# Share of Ga replaced by B required for a target formation energy in AlGa3P4 (P-43m)

The question is which share of Ga replaced by B brings the formation energy of AlGa3P4 (P-43m) to −0.2267 eV/atom, with a tolerance of 0.0040 eV/atom. It is answered with PBEsol calculations in Quantum ESPRESSO 7.5. Results can be obtained for 0, 33.3, 66.7 and 100 %, and for no setting in between or beyond.

The initial run is at 33.3 %. It gives −0.3178 eV/atom.

The result lies below the target. With only one run the trend is unknown, so 100 % is tried next and gives −0.2200 eV/atom.

The target lies between the results at 33.3 % and 100 %, so the next run is at 66.7 %. It gives −0.2291 eV/atom.

This meets the target within the tolerance. The search ends after three runs.